**Finding the strain along [0001] under uniaxial stress that gives Al5W (P6_322) a desired density**

The question addressed here is at which strain along [0001] under uniaxial stress the density of Al5W (P6_322) reaches 5.815 g/cm³, within 0.006 g/cm³, and it is answered by PET-MAD-S 1.6 calculations in UPET 0.3.1. Calculations are available only at -0.8, 0, +0.8 and +1.6 %, so the answer can be given only in terms of these settings.

Starting at 0 %, the first run returns 5.854 g/cm³. The present value is too high. Given that stretching a crystal usually lowers its density, the appropriate step is towards +1.6 %, and the run at that setting returned 5.797 g/cm³. Drawing a straight line through the two most recent runs places the target at roughly +1.09 %, so the next run is made at the nearest available setting, +0.8 %, and gives 5.828 g/cm³. Since the target of 5.815 g/cm³ falls between the results at +0.8 % and +1.6 %, two adjacent settings, and neither is within the tolerance, the search concludes without a match. The nearer of the two is +0.8 %, which gave 5.828 g/cm³, and a linear interpolation suggests that the target would be reached near +1.14 %.